The band gap is to be calculated with LDA in ABINIT, one crystal at a time, until one of 11 crystals that contain oxygen is found with a value of 4.75 eV, within 0.10 eV. The structures used here had been relaxed beforehand with a different method, r2SCAN.

Known values of the mean atomic mass for the candidates are as follows.

| candidate | structure | mean atomic mass (u) |
|---|---|---|
| ZrSeO | P4/nmm | 62.06 |
| Li2W2O7 | P-1 | 44.87 |
| HfTiO4 | I4_1md | 48.39 |
| PbZrO3 | cubic perovskite | 69.28 |
| HfSiO4 | P-4m2 | 45.10 |
| Ge3SnO8 | P2 | 38.72 |
| SrO | rock salt | 51.81 |
| SnO | rock salt | 67.35 |
| CaWO3 | cubic perovskite | 54.38 |
| Al2O3 | Cmcm | 20.39 |
| SiGeSn2O8 | R3m | 38.84 |

Among crystals that contain oxygen, a higher mean atomic mass has mostly gone together with a smaller band gap in earlier results. The search uses this as a guide.

1. The first run is for SnO and gives 0.00 eV.
2. The result lies below the target, which points to a lower mean atomic mass. The next candidate is Al2O3, with 20.39 u, and it gives 4.68 eV.

This crystal is the one that was looked for, so the search ends here.